The task is to find the pressure at which the lattice parameter c of SiSn (I-4m2) reaches 2.97 Å, to within 0.01 Å. Calculations with PBEsol in the unnamed code are used to answer it. Calculations can only be run at the following settings: 0, 1.5, 3 and 6 GPa.

At 0 GPa the result is 2.99 Å. The result stands too high, and pressure usually shortens the lattice parameters. On that basis 1.5 GPa is chosen next and gives 2.97 Å. That lies within tolerance, and no further runs are needed.